We looked for the share of La replaced by Y at which La3LuO6 (Cm) has a mean nearest-neighbour distance of 2.281 Å, to within 0.002 Å, using MACE-MPA-0 in MACE. Runs were only possible at 0, 33.3, 66.7 and 100 %.

A first run was made at 66.7 % and gave 2.259 Å.

The value was below the target. Since the direction was not yet known, we tried 0 % next and got 2.300 Å.

From a linear estimate through the last two runs, the target lay at about 31 %. We ran the nearest available setting, 33.3 %, and got 2.280 Å.

It lay within the tolerance, and the search stopped there.

The runs described above are collected in the following table, in the order they were made.

```json
[
  {"share replaced (%)": 66.7, "mean nearest-neighbour distance (Å)": 2.259},
  {"share replaced (%)": 0, "mean nearest-neighbour distance (Å)": 2.300},
  {"share replaced (%)": 33.3, "mean nearest-neighbour distance (Å)": 2.280}
]
```